The aim is to determine the thickness of a film with (11-20) faces at which the electron affinity of InHgPSe (R3m) reaches 4.393 eV to within 0.010 eV. The question is addressed through calculations with PBEsol in the unnamed code. Runs were possible at 6.3, 8.4, 10.5 and 12.6 Å only, and the discussion below is confined to these settings.

At 12.6 Å, the initial calculation yields a value of 4.621 eV.

An extreme setting was chosen for the first run, and the result exceeds the target. Consequently the search is confined to one side of the range. The next run, at 8.4 Å, returns 4.394 eV.

This is sufficiently close to the target value of 4.393 eV, and the search ends here.